At which thickness of a film with (001) faces does the density of states near the Fermi level of Co (fcc) come to 1.173 states/eV per atom, within 0.006 states/eV per atom? This is determined here with vdW-DF-cx calculations carried out in SIESTA. All structures entering these calculations had previously been relaxed with PBEsol. It should be kept in mind that the runs are restricted to the settings 3.5, 8.8, 14 and 19.3 Å.

The search begins at 3.5 Å, where the result is 1.312 states/eV per atom. With the first run at an extreme setting and its value too high, all remaining choices lay on one side. Of these, 14 Å was taken next. Its result was 1.174 states/eV per atom. This result lies close enough to the target, so no further runs are needed.